Goal: find the biaxial strain in the (001) plane at which Ti3CN2 (C2/m) has a volume per atom of 9.535 Å³, within 0.020 Å³. We use PET-OMat-S calculations in UPET 0.3.1. The data set covers -3, -2, -1 and 0 % and no other settings.

We start at 0 %. This gives 9.801 Å³. The current value is too high. The next setting is −2 %, because stretching a crystal usually gives it more volume. The result is 9.532 Å³. This is close enough to 9.535 Å³. The search is complete. By interpolation between the runs, the value 9.535 Å³ lies at about −1.98 %.